**Finding a crystal with a given shear modulus among crystals that contain thorium**

The task: find one of 12 crystals that contain thorium whose shear modulus is 83 GPa, within 3 GPa. We calculate candidates one by one with MACE-MPA-0 in MACE 0.3.16.

We already know the mean nearest-neighbour distance of every candidate from earlier calculations. Here they are.

| candidate | structure | mean nearest-neighbour distance (Å) |
|---|---|---|
| ThLuAl6 | P-6m2 | 2.839 |
| ThHf3Pd12 | P-3m1 | 2.821 |
| ThN | rock salt | 2.593 |
| ThAl2Pt | Cmcm | 2.805 |
| ThRu2 | cubic Laves | 2.873 |
| Th2Au3Pt | P-6m2 | 2.915 |
| ThCo2As2 | P4/nmm | 2.521 |
| Th2BiIO2 | P4mm | 2.710 |
| ThZnIr | P-62m | 2.803 |
| ThCo2Si2 | I4/mmm | 2.476 |
| ThS | rock salt | 2.862 |
| Th2Al5Pt | Amm2 | 2.787 |

We draw on earlier results for crystals that contain thorium. In these, a larger mean nearest-neighbour distance mostly means a lower shear modulus. That steers the choice. We start with Th2Au3Pt. The result is 10 GPa. The result lies below the target. The next candidate needs a smaller mean nearest-neighbour distance. We take ThCo2Si2 (2.476 Å) and get 81 GPa. This crystal fits the target of 83 GPa. We end the search here.